Identification of a crystal with the required mean nearest-neighbour distance among crystals of space group I4/mmm

Sought is the crystal among 12 crystals of space group I4/mmm with a mean nearest-neighbour distance of 1.9000 Å, within 0.0300 Å. The mean nearest-neighbour distance is calculated one candidate at a time with HSE06 in VASP 6.6.1.

Known values of the mean atomic mass for all candidates are as follows.

```
candidate      mean atomic mass (u)
Ca2ZrO4                        33.6
Ba4ZrHfTi2O12                  55.3
Ca2NiN2                        33.4
Al3W                           66.2
AlO                            21.5
Sr2SnO4                        51.1
MgGe2SeS2                      52.1
TiSi2                          34.7
Ba2HfSe2S2                     96.5
WSi2                           80.0
Rb2K2Br2O                      60.7
TiAl3                          32.2
```

Earlier results for crystals of space group I4/mmm show that those with a higher mean atomic mass mostly have a larger mean nearest-neighbour distance. This is used to guide the choice of candidates.

Rb2K2Br2O is calculated first, giving 2.9100 Å. The result is too high. AlO, whose mean atomic mass is lower at 21.5 u, follows and gives 1.9166 Å. This matches 1.9000 Å within the tolerance, so the search is concluded with this crystal.